The aim here is to find the pressure at which the lattice parameter a of Ni5AuSn6 (R-3) equals 6.7838 Å to within 0.0100 Å. The calculations use PBEsol as implemented in VASP 6.6.1. Calculations are available only at 0, 4, 8 and 12 GPa.

The first run, at 0 GPa, gives 6.9297 Å.

So far the value is too high. It is known that pressure usually shortens the lattice parameters. The next run accordingly used 8 GPa and obtained 6.7888 Å. The value falls within the tolerance, which ends the search after two runs.